The question was what pressure brings the Fermi velocity of Li2AuGe (F-43m) to 10.166 ×10⁵ m/s, give or take 0.020 ×10⁵ m/s. I searched for the answer with r2SCAN in VASP. Runs are possible only at 0, 1.5, 3 and 4.5 GPa.

I began with 0 GPa, which gave 10.059 ×10⁵ m/s.

The value from my first run was too low, and that run had used the last setting available in that direction. That left one side only, so I tried 1.5 GPa and got 10.173 ×10⁵ m/s.

This meets the target of 10.166 ×10⁵ m/s within the tolerance, and I ended the search after two runs.